Finding the biaxial strain in the (0001) plane that gives W4TeSe7 (P3m1) a chosen density

At what biaxial strain in the (0001) plane does the density of W4TeSe7 (P3m1) reach 9.172 g/cm³, to within 0.020 g/cm³? We answer this with calculations using PBE+D3(BJ) in VASP 6.6.1. The runs are restricted to 0, +1, +2 and +3 %, and no other settings can be used.

A first run at 0 % yields 9.614 g/cm³. The current value is too high, and stretching a crystal usually lowers its density. This points towards +2 %, where the result is 9.312 g/cm³.

A straight line through the last two runs reaches the target at about +2.9 %. The nearest available setting is +3 %, which gives 9.166 g/cm³. That is within the tolerance, so the search finishes after three runs.

Below is a summary of all the runs, kept in the order in which they were made.

| strain (%) | density (g/cm³) |
|---|---|
| 0 | 9.614 |
| 2 | 9.312 |
| 3 | 9.166 |